Setting the density of AlN (wurtzite) by varying the pressure

We search for the pressure at which the density of AlN (wurtzite) equals 3.387 g/cm³ within 0.010 g/cm³, using PET-OMAD-S+D3(BJ) in UPET. Runs can only be done at 0, 5, 10 and 20 GPa. Nothing in between is available.

The first run, at 0 GPa, gives 3.311 g/cm³. The value so far is too low. Since pressure raises the density, the next run moves to 5 GPa, which gives 3.389 g/cm³. That is close enough to the target of 3.387 g/cm³, so the search stops here after two runs.